Task: find the thickness of a film with (10-10) faces at which CdSe (wurtzite) has an electron affinity of 4.153 eV (tolerance 0.040 eV). Method: HSEsol, in VASP. The crystal structures were relaxed beforehand with LDA. Given: calculations can be carried out at 3.7, 7.4, 11.1 and 14.8 Å and at no intermediate or further setting.

Starting at 14.8 Å: 4.297 eV. Since the first run already sat at an end of the range and came out too high, every remaining candidate lies on one side of it. Next: 11.1 Å. Result: 4.176 eV. That meets the target of 4.153 eV within the tolerance, so no further run is needed.